Setting the in-plane stress of Ru2P (Pnma) by variation of biaxial strain in the (001) plane

Calculations (SevenNet-l3i5, SevenNet 0.13.0) are used to find at which biaxial strain in the (001) plane the in-plane stress of Ru2P (Pnma) equals −0.528 GPa, to within 0.100 GPa. Runs are possible only at the following settings: -1, -0.5, +0.5 and +1 %.

Run 1, at +1 %: 1.181 GPa. Because more stretching needs more tensile stress, and the value obtained so far is too high, the search was moved to −0.5 %. This run gave −0.561 GPa. This is within the tolerance, and the search ends. For exactly −0.528 GPa, interpolation between runs gives about −0.472 %.